Task: find the pressure at which the mean nearest-neighbour distance of YVCoAu (Amm2) reaches 2.4634 Å, within 0.0007 Å. Calculations with PBEsol in SIESTA 5.4.2 answer this. Runs are possible only at 0, 2.5, 5 and 10 GPa.

At 5 GPa, the first result is 2.4543 Å.

So far the result is too low, and pressure usually brings the atoms closer together. That points to 2.5 GPa, which gives 2.4582 Å.

The last two results, joined by a straight line, point to about -0.8 GPa. At 0 GPa, the closest setting, the value is 2.4630 Å.

Close enough to 2.4634 Å. The search stops after three runs.